Runs with LDA in VASP search for the share of N replaced by C that brings the volume per atom of HfN (rock salt) to 11.10 Å³, within 0.04 Å³. The available settings are 0, 25, 50, 75 and 100 %, and nothing in between can be run.

Run one: 75 %, giving 11.78 Å³. That is too high. One run cannot show which way to go, so a second one follows at 50 %. It gives 11.56 Å³. Going the same way, the search continues at 25 %. Result: 11.34 Å³. Right direction, too short a step. Moving on to 0 % gives 11.12 Å³. Here the search ends, since the result is within the tolerance.

The table gives every run, in order of execution.

| share replaced (%) | volume per atom (Å³) |
|---|---|
| 75 | 11.78 |
| 50 | 11.56 |
| 25 | 11.34 |
| 0 | 11.12 |